Which of 8 crystals of space group I4_1/a has a band gap on the k-point mesh of 0.92 eV, within 0.06 eV? To find out, we calculate the band gap on the k-point mesh with PBE+U in VASP, one candidate at a time. Gaps under 0.1 eV are given as zero.

The table below collects the volume per atom of each candidate, taken from earlier calculations.

```
candidate  volume per atom (Å³)
ScFe2O4                   10.84
BiVO4                     13.17
CdCoF4                    12.95
EuHgCl4                   28.58
V2CdO4                    12.42
Ho2Cr2O7                  11.44
MnPbF4                    15.97
MgV2O4                    11.23
```

The choice is guided by a pattern seen earlier in crystals of space group I4_1/a. Those whose volume per atom is larger mostly have a larger band gap on the k-point mesh.

The search begins with V2CdO4, giving 1.65 eV.

The result is above the target, so we turn to a crystal with a smaller volume per atom, namely ScFe2O4 (10.84 Å³), which gives 0.00 eV.

A straight line through the last two results puts the target at a volume per atom of about 11.72 Å³. Of the crystals left, Ho2Cr2O7 comes closest, at 11.44 Å³, and it gives 0.91 eV.

So this is the crystal we set out to find, and it took three runs to get there.